Which of 11 crystals that contain sodium has a volume per atom of 10.123 Å³, within 0.700 Å³? To find out, I calculated the volume per atom with PBEsol in VASP for one candidate after another.

Each candidate is listed below with its mean atomic mass, known in advance.

```
candidate            mean atomic mass (u)
Na4Mn4As3P (P4mm)                    47.3
Na2Ga2Si3GeO12 (P1)                  26.7
Na2AgBiSb2 (P-4m2)                  101.1
KNaGa2O4 (P1)                        33.2
Na2Be2O3 (P2_1/c)                    16.0
NaMnCl4 (Cmmm)                       36.6
NaAu4Bi2 (R-3m)                     175.5
NaWO2 (R-3m)                         59.7
Na3Sb (Pmm2)                         47.7
NaCdCO3F (P-6m2)                     30.6
NaSnAs (P6_3mc)                      72.2
```

In my earlier results for crystals that contain sodium, those with a higher mean atomic mass mostly also have a larger volume per atom. I used this to guide the choice, but only within crystals that contain sodium. I calculated Na3Sb first. The result was 27.962 Å³. Too high. I picked Na2Ga2Si3GeO12 next, with a lower mean atomic mass of 26.7 u, and obtained 10.792 Å³. Na2Ga2Si3GeO12 gives 10.792 Å³, close enough to 10.123 Å³. In total I needed two runs.